### Selecting from crystals that contain lanthanum by their maximum zone-centre phonon frequencies without LO shift

The search concerns 12 crystals that contain lanthanum, and the goal is a maximum zone-centre phonon frequency without LO shift of 466 cm⁻¹, within 10 cm⁻¹. With SevenNet-0 in SevenNet 0.13.0, the candidates are calculated one at a time.

The table that follows lists the volume per atom of each candidate, taken from earlier calculations.

| candidate | structure | volume per atom (Å³) |
|---|---|---|
| BaLaAlO4 | I4mm | 13.93 |
| La4PClO4 | C2/m | 20.56 |
| NaLaTi2O6 | P4/mmm | 11.97 |
| La2LuY3O9 | P3m1 | 14.58 |
| CaLaBi | I4/mmm | 33.62 |
| LaSbO4 | Cmc2_1 | 14.06 |
| La2LuYO6 | P3m1 | 14.85 |
| La2ScAlO6 | P4/mmm | 12.30 |
| LaAl2Bi5O12 | Cm | 15.40 |
| LaSc2AlO6 | P-3m1 | 13.34 |
| La2LuAlO6 | P3m1 | 14.10 |
| La2HfFeS6 | Fm-3m | 20.48 |

Within crystals that contain lanthanum, earlier results show the maximum zone-centre phonon frequency without LO shift mostly falling as the volume per atom rises, so that a larger volume per atom points to a lower maximum zone-centre phonon frequency without LO shift. This guides the selection.

The search starts with La2LuAlO6. Its maximum zone-centre phonon frequency without LO shift is 730 cm⁻¹.

The result lies above the target. The next candidate therefore has a larger volume per atom, namely La4PClO4 at 20.56 Å³, and gives 427 cm⁻¹.

A straight line through the last two results puts the target at a volume per atom of about 19.73 Å³. Of the crystals left, La2HfFeS6 comes nearest, at 20.48 Å³, and gives 459 cm⁻¹.

Here the target of 466 cm⁻¹ is met, and the crystal in question has been found after three runs.